Reaching a target in-plane stress in Al2AsP (R3m) by adjusting the biaxial strain in the (0001) plane

This section asks what biaxial strain in the (0001) plane brings the in-plane stress of Al2AsP (R3m) to 3.56 GPa. A tolerance of 0.40 GPa applies, and the calculations use PET-OMat-S in UPET. Runs can be carried out at -2.4, -1.2, +1.2 and +2.4 %, and at no other setting.

Starting at −2.4 %, the calculation returns −4.29 GPa.

So far the value is too low. The relevant fact is that more stretching needs more tensile stress. Accordingly, +1.2 % is tried next. Its result is 1.93 GPa.

Fitting a straight line through the last two runs suggests about +2.1 %. At +2.4 %, the nearest available setting, the value is 3.72 GPa.

This lies within the tolerance of the target, and the search ends.